Out of 13 crystals that contain iron, we look for one with a transverse speed of sound of 2.26 km/s, within 0.03 km/s, and compute the transverse speed of sound one candidate at a time with EAM in LAMMPS.

We know the mean nearest-neighbour distance of every candidate from earlier calculations. The table shows them.

| candidate | structure | mean nearest-neighbour distance (Å) |
|---|---|---|
| TaFe3 | Fm-3m | 2.50 |
| Fe3CoNiPt | P3m1 | 2.42 |
| FeCoNiPd | Pmm2 | 2.53 |
| FeCoNi8PdPt | Pm | 2.47 |
| Fe3Co2Ni | P4/mmm | 2.46 |
| Fe4Ni5Pt | P2/m | 2.49 |
| FeNi2Pd | Pmm2 | 2.53 |
| Fe6CoPd | Amm2 | 2.47 |
| Fe3Co2Ni6Pd | Pm | 2.49 |
| Fe2Pd9Pt | P4/mmm | 2.70 |
| Fe4NiCu2Pt | Amm2 | 2.52 |
| Fe4Pd3 | R-3m | 2.59 |
| Fe3Ni2Pt | Cmmm | 2.50 |

Earlier results for crystals that contain iron show that those with a larger mean nearest-neighbour distance mostly have a lower transverse speed of sound. We use that to pick which candidate to try. The first candidate is Fe3Co2Ni6Pd, which gives 2.53 km/s. That is too high, so we pick a crystal with a larger mean nearest-neighbour distance: Fe4Pd3, at 2.59 Å, which gives 2.26 km/s. That is the one we want, so we stop the search after two runs.